For CdSiAsP (Cc), the share of Si replaced by Ge was sought at which the mean nearest-neighbour distance equals 2.3942 Å, within 0.0020 Å. The answer was obtained from SevenNet-l3i5 calculations in SevenNet. Only 0, 25, 50, 75 and 100 % are available as settings for these runs.

First, a run at 100 % was made, giving 2.4526 Å. Since the first run already used an extreme setting and its value came out too high, the search could only continue in one direction. The next run was made at 75 %, which gave 2.4221 Å. A straight line through the last two runs reaches the target at about 52 %. The nearest available setting, 50 %, was run next and gave 2.3941 Å. The tolerance is met by this value, so the search was concluded.